Goal: a volume per atom of 28.02 Å³ ± 0.10 Å³ for HgCdSe2 (P3m1), by varying the pressure. Calculations: rev-vdW-DF2, CP2K. The calculations can be run at 0, 1, 2, 3 and 4 GPa and at no other setting.

Start at 0 GPa, which gives 30.26 Å³.

Value too high. Since pressure lowers the volume per atom, next: 2 GPa, giving 29.05 Å³.

A linear estimate puts the target at about 3.7 GPa, so 4 GPa is next and gives 28.08 Å³.

This matches 28.02 Å³ within the tolerance. The search ends after three runs.